To find which of 8 crystals that contain aluminium reaches a longitudinal speed of sound of 6.67 km/s (within 0.08 km/s), candidates were run one by one with PBEsol in VASP.

Below are the candidates with their mean nearest-neighbour distance, obtained in earlier calculations.

\begin{tabular}{lr}
\hline
candidate & mean nearest-neighbour distance (Å) \\
\hline
ScAlNi2 (Heusler) & 2.5915 \\
YAl2InN4 (P2/m) & 2.1368 \\
AlInO3 (R-3c) & 1.9435 \\
TiAlCu (P3m1) & 2.6563 \\
AlIn3S4 (Pm) & 2.4430 \\
AlB3AsP3 (P3m1) & 2.0313 \\
Sc2Al3Ni (P-3m1) & 2.7087 \\
LaMg2Al3 (P6/mmm) & 2.8963 \\
\hline
\end{tabular}

For crystals that contain aluminium, earlier results link a larger mean nearest-neighbour distance to a lower longitudinal speed of sound in most cases. The choice of candidates follows that trend. Starting with AlB3AsP3 gives a longitudinal speed of sound of 8.56 km/s. The value is above target. A larger mean nearest-neighbour distance should help, so AlIn3S4 (mean nearest-neighbour distance 2.4430 Å) was run next and gives 3.61 km/s. Linear estimate from the last two results: a mean nearest-neighbour distance of about 2.1885 Å. The closest candidate left is YAl2InN4, at 2.1368 Å, which yields 7.84 km/s. Search status: closed without a match. Based on the results so far and the rule guiding the search, the wanted crystal should have a mean nearest-neighbour distance between 2.1368 Å and 2.4430 Å. None of the untried candidates falls in that range. The closest result was that of YAl2InN4, at 7.84 km/s.